Finding the right thickness of a film with (10-10) faces for a chosen band gap in HgTe (P3_221)

At which thickness of a film with (10-10) faces does the band gap of HgTe (P3_221) reach 0.884 eV, within 0.030 eV? Calculations with r2SCAN in the unnamed plane-wave code can answer this. The crystal structures were relaxed beforehand with a different method, PBE. Runs were possible at a fixed set of settings only. These were 5.5, 9.6, 13.7 and 17.8 Å.

The search begins at 5.5 Å, with a result of 0.422 eV.

A value that is too low at an end of the range leaves just one direction to go. So the search moves to 13.7 Å. This run gives 0.959 eV.

The runs at 5.5 Å and 13.7 Å bracket the target. The next run is at 9.6 Å, between them. The result is 0.892 eV.

That is within the tolerance, and the search ends.